We have 10 point defects in crystals that contain oxygen to choose from. We want one with a defect formation energy of 2.54 eV, give or take 0.50 eV. Each candidate is calculated in turn with PET-OMat-S in UPET 0.3.1. Earlier calculations give the outward shift of the neighbours of each candidate. Here they are.

```
candidate  crystal structure                                                                defect  mean outward shift of neighbours (Å)
ZrHfCO                   R3m                                           C vacancy, cell of 27 atoms                                   0.1
SiO2                P4_2/mnm  O vacancy, −3.6% biaxial strain in the (001) plane, cell of 23 atoms                                  −0.1
Cu5Ag3O4                P2/m                            Cu vacancy (8-fold site), cell of 23 atoms                                   0.0
ScGaO3                   R3c                                          Sc vacancy, cell of 39 atoms                                   0.2
InCu7O4                 P2/m                            Cu vacancy (site 4 of 4), cell of 23 atoms                                   0.1
KNaSb2O6                  R3                            Sb vacancy (site 1 of 2), cell of 29 atoms                                   0.2
SnSiO4               P-42_1m                                          Sn vacancy, cell of 23 atoms                                   0.1
LiAg3O2                 Ibam                            Ag vacancy (8-fold site), cell of 23 atoms                                   0.1
HfNb2O6             P4_2/mnm                                          Nb vacancy, cell of 35 atoms                                   0.1
ZnBe3O4                 Amm2                            Be vacancy (site 2 of 2), cell of 31 atoms                                   0.3
```

Among point defects in crystals that contain oxygen, a larger outward shift of the neighbours mostly goes with a higher defect formation energy, according to earlier results. That helps us pick the next candidate.

The first candidate is the Sn vacancy in SnSiO4. Its defect formation energy comes out as 9.49 eV.

This is too high, so we go to a crystal with a smaller outward shift of the neighbours. That is the O vacancy in SiO2, with −0.1 Å. Its result is 2.29 eV.

That is close enough to 2.54 eV. This crystal is the one we wanted.